Which of 13 crystals of space group P4mm that contain carbon has a Young's modulus of 165 GPa, within 10 GPa? We calculate the Young's modulus for one candidate at a time with PET-OMat-S in UPET.

Each candidate's formation energy has been calculated before, and the values are gathered here.

```
candidate,formation energy (eV/atom)
Ga2Fe3Co3C,-0.1126
KIn2AsC,0.4276
CsY2AsC,-0.3842
NbCr2RuC2,0.0905
Mg2Co3Ni3C2,-0.1296
MgV2C2,0.0000
Cd2Fe3Co3C2,0.1121
TiNb5CN5,-1.0117
Nb2Cr2CN,-0.4944
Mn3Cd2Ni3C2,0.0127
CsLu2AsC,-0.4017
Ti3Ta3C4N2,-1.0182
Nb2W2CN,-0.4768
```

Earlier work on crystals of space group P4mm that contain carbon suggests a helpful rule for them: where the formation energy is higher, the Young's modulus is mostly lower. This guides the choice. Our first calculation, for Ga2Fe3Co3C, yields 214 GPa. The last result is too high, which points to a crystal with a higher formation energy. For Mn3Cd2Ni3C2, with 0.0127 eV/atom, we get 163 GPa. It therefore matches the target of 165 GPa, and the search is complete.